**Share of Ir replaced by Ru and the volume per atom of Ir (fcc)**

Calculations with PBEsol in VASP 6.6.1 are used to find the share of Ir replaced by Ru at which Ir (fcc) attains a volume per atom of 13.80 Å³, to within 0.04 Å³. Runs can be carried out at 0, 25, 50, 75 and 100 %, and at no other setting.

The opening run is made at 75 % and gives 13.53 Å³. The value is below the target, but one result cannot show how the setting should change. A second run at 50 % gives 13.69 Å³. The last two runs, joined by a straight line, point to roughly 33 %. At 25 %, the closest setting that can be used, the result is 13.88 Å³. No setting in the available range achieves the target of 13.80 Å³ within the tolerance. The results for 25 % and 50 %, which are neighbours, lie on either side of it. The nearer of the two is 25 %, at 13.88 Å³, and a straight line through both results crosses the target at approximately 36 %.